### Locating a desired density among crystals that contain zirconium

Which of 12 crystals that contain zirconium has a density of 3.905 g/cm³, within 0.200 g/cm³? Candidates were calculated one after another with PBEsol in SIESTA. The table below lists the known mean atomic mass of each candidate.

```
candidate          structure  mean atomic mass (u)
Sr2ZrTiO6               P4/m                  41.0
ZrGeO3      cubic perovskite                  42.4
BaZrAl2O6             P4/mmm                  37.9
Zr3HfCr2N6             P-3m1                  53.3
ZrTiSn2S8               C2/m                  52.7
KScZr2O6                Amm2                  36.2
ZrGe               NiAs type                  81.9
ZrTiO2                   P-6                  42.8
Ca2ZrO4               I4/mmm                  33.6
BaZr2PbO6               Pmm2                  62.3
ZrTaC2                 P-6m2                  74.0
Sr2ZrPbO6             P4/mmm                  57.0
```

For crystals that contain zirconium, earlier results indicate that the density is mostly higher where the mean atomic mass is higher. This served as a guide in the search. We began with ZrGe, whose density comes out as 6.500 g/cm³. With the value above the target, we turned to BaZr2PbO6, whose mean atomic mass is lower at 62.3 u, giving 7.074 g/cm³. This step, to BaZr2PbO6, went against the rule of thumb, indicating that the mean atomic mass alone does not decide. The search was continued. Being too high, the value calls for a lower mean atomic mass. For BaZrAl2O6, with 37.9 u, the result is 5.996 g/cm³. Next, Ca2ZrO4 was chosen for its lower mean atomic mass of 33.6 u, since the previous value was too high. It yields 3.931 g/cm³. The search among crystals stopped here, with the sought crystal identified after four runs.